For Zn2BeSe2S (P3m1), the aim is an ionisation energy of 6.40 eV, within 0.02 eV, by adjusting the thickness of a film with (11-20) faces. Each run is calculated with HSE06 in VASP 6.6.1. Before these calculations, the structures were relaxed with r2SCAN. Calculations are available only at 3.8, 5.7, 7.6 and 9.5 Å.

Starting at 3.8 Å, the result is 6.82 eV.

The first run, at the extreme end of the available settings, gives a value above the target, so only the settings on one side remain. The next is 5.7 Å, which gives 6.54 eV.

The step moved toward the target without reaching it. Going further, to 9.5 Å, gives 6.39 eV.

The search thus ends after three runs, the target of 6.40 eV being met within the tolerance.